This section looks for the biaxial strain in the (001) plane at which the density of Ta2WMo2 (C2/m) comes to 14.969 g/cm³ (to within 0.010 g/cm³). The calculations use PBEsol in VASP. A run may be requested at 0, +0.5, +1 and +1.5 %, but not at any other setting.

The search starts at 0 %. The result there is 15.109 g/cm³. The current value is too high. It is known that stretching a crystal usually lowers its density, so the appropriate next step is +0.5 %, for which the value is 15.044 g/cm³.

Drawing a straight line through the last two results, we expect the target at about +1.08 %. The nearest setting we can use is +1 %. It gives 14.973 g/cm³. The result falls within the tolerance, so no further runs are needed. In all, three runs were made.